The target is an in-plane stress of 3.21 GPa ± 0.30 GPa for ZrPdSn (half-Heusler). The required biaxial strain in the (111) plane is found from PBE runs in the unnamed plane-wave code. Calculations are available only at -1.5, -0.75, +0.75 and +1.5 %.

The run at -0.75 % returns -1.70 GPa. Because more stretching needs more tensile stress, a value that is too low points to +0.75 %. It gives 1.61 GPa. A straight line through the last two runs reaches the target at about +1.48 %. The nearest available setting, +1.5 %, gives 3.14 GPa. The result lies within tolerance, so the search stops after three runs.

Runs are summarized below in the sequence in which they were carried out.

| strain (%) | in-plane stress (GPa) |
|---|---|
| -0.75 | -1.70 |
| 0.75 | 1.61 |
| 1.5 | 3.14 |